Goal: find among 11 crystals of two elements one with a density of 4.5 g/cm³ within 0.2 g/cm³. Candidates are calculated one after another using PBEsol+D3(BJ) in GPAW. The mean atomic mass is already known for every candidate:

```json
[
  {"candidate": "Al3Cu2", "structure": "P-3m1", "mean atomic mass (u)": 41.6},
  {"candidate": "SrN2", "structure": "I4/mmm", "mean atomic mass (u)": 38.5},
  {"candidate": "CO2", "structure": "Fd-3m", "mean atomic mass (u)": 14.7},
  {"candidate": "CaHg", "structure": "CsCl type", "mean atomic mass (u)": 120.3},
  {"candidate": "GaBi", "structure": "zinc blende", "mean atomic mass (u)": 139.4},
  {"candidate": "BeO", "structure": "P4_2/mnm", "mean atomic mass (u)": 12.5},
  {"candidate": "Al2Pb", "structure": "CdI2 type", "mean atomic mass (u)": 87.1},
  {"candidate": "Al2Cu", "structure": "I4/mcm", "mean atomic mass (u)": 39.2},
  {"candidate": "K2S", "structure": "antifluorite", "mean atomic mass (u)": 36.8},
  {"candidate": "BAs", "structure": "zinc blende", "mean atomic mass (u)": 42.9},
  {"candidate": "Li2S", "structure": "antifluorite", "mean atomic mass (u)": 15.3}
]
```

For crystals of two elements, earlier results link mean atomic mass and density. A higher mean atomic mass mostly means a higher density. The next candidate is chosen on that basis.

Candidate 1 is BeO. The calculated density is 2.9 g/cm³. That is too low. Next comes a crystal with a higher mean atomic mass: Al3Cu2, at 41.6 u. It gives 4.9 g/cm³. By a straight line through the last two points, the target lies at a mean atomic mass of about 35.8 u. The next pick is K2S (36.8 u), which gives 2.0 g/cm³. The result is below the target. Al2Cu has a higher mean atomic mass (39.2 u) and is tried next. It gives 4.6 g/cm³. This is the crystal the search was for. The search ends.